A target effective hole mass among crystals of space group Cm

The question was which of 12 crystals of space group Cm reaches an effective hole mass of 1.34 mₑ within 0.09 mₑ, and we answered it by calculating one candidate at a time with PBE in VASP.

The band gap of every candidate is available from earlier calculations and is collected here.

| candidate | band gap (eV) |
|---|---|
| Ga2B2PN3 | 1.046 |
| Y4ScInN6 | 0.678 |
| K8Ag2Au2BiSb3 | 1.076 |
| Cs4TeSe5 | 0.774 |
| Zn2CdHgS4 | 0.809 |
| Zn2Cd3Se3S2 | 0.846 |
| ZnCd6Te6Se | 0.543 |
| Li4SiGeS6 | 2.322 |
| Cs2Na2Sb2O5 | 2.721 |
| ZrHfTiNi3Sn3 | 0.416 |
| TiSiC2 | 0.995 |
| Al3B3Bi2SbAs3 | 0.431 |

The choice is guided by earlier results for crystals of space group Cm, in which a larger band gap mostly came with a larger effective hole mass. The search began with Y4ScInN6, with a result of 0.58 mₑ. Too low, so a larger band gap was needed next. K8Ag2Au2BiSb3, with a band gap of 1.076 eV, yields 1.22 mₑ. This is too low, so we turned to a crystal with a larger band gap: Li4SiGeS6, whose band gap is 2.322 eV, gives 1.83 mₑ. Taken together, the results so far and the rule guiding the search place the wanted crystal at a band gap between 1.076 eV and 2.322 eV, but none of the remaining untried candidates falls in that range. The closest result was that of K8Ag2Au2BiSb3, at 1.22 mₑ, so the search ends here after three runs without a match.